For AlAs (wurtzite), we look for the biaxial strain in the (0001) plane that brings the minimum direct gap to 1.39 eV, within 0.03 eV. Each run uses PBE+D3(BJ) in GPAW. Here the calculations cover 0, +1, +2 and +3 % and no other settings.

The first run, at 0 %, gives 1.79 eV.
Starting at an end of the range, we get a value that is too high. That leaves one direction to search in. +2 % comes next and gives 1.39 eV.
This one lands close enough to 1.39 eV, inside the tolerance, and the search ends.